At what thickness of a film with (11-20) faces does the ionisation energy of InAlSb2 (R3m) reach 4.54 eV, within 0.01 eV? Calculations with PBE in GPAW answer the question. The crystal structures were relaxed beforehand with PBEsol. Runs were possible at a fixed set of values, namely 4.5, 6.7, 9 and 11.2 Å.

At 9 Å, the first calculation yields 4.58 eV.

The result lies above the target. A second run, at 4.5 Å, is needed to find the direction. It yields 4.78 eV.

That step moved away from the target. The next run goes to the other side, at 11.2 Å. The result is 4.54 eV.

It lies within the tolerance of the target. No further run is needed.